A search over the strain along [001] under uniaxial stress for a given volume per atom of Al2GaP3 (Cm)

For Al2GaP3 (Cm), the question was which strain along [001] under uniaxial stress would bring the volume per atom to 21.966 Å³, within 0.030 Å³. Runs with GFN1-xTB in tblite 0.8.0 were made to settle it. Only 0, +1.5, +3 and +4.5 % were open to calculation, so the answer had to be chosen from among these values.

At +3 %, the first calculation gave 22.175 Å³.

At this stage the value was too high. It is known that stretching a crystal usually gives it more volume. The search therefore continued with +1.5 %, and the result was 21.962 Å³.

This fell within the tolerance, so the search was complete after two runs.